## Finding the biaxial strain in the (001) plane that gives SiGe4Sn3 (Cm) a chosen mean nearest-neighbour distance

At what biaxial strain in the (001) plane does the mean nearest-neighbour distance of SiGe4Sn3 (Cm) come to 2.5415 Å, give or take 0.0009 Å? This search answers the question with PBE calculations run in the unnamed code. Runs are available at -1, -0.5, 0, +0.5 and +1 % and at no other settings.

At +0.5 %, the starting point, the calculation yields 2.5504 Å.
The value obtained so far is too high. Since stretching a crystal usually moves its atoms apart, the next run uses 0 %, which gives 2.5460 Å.
A straight line through the last two runs reaches the target at about -0.51 %. The nearest available setting is -0.5 %, which gives 2.5414 Å.
The result is close enough to the target of 2.5415 Å, and no further runs are needed.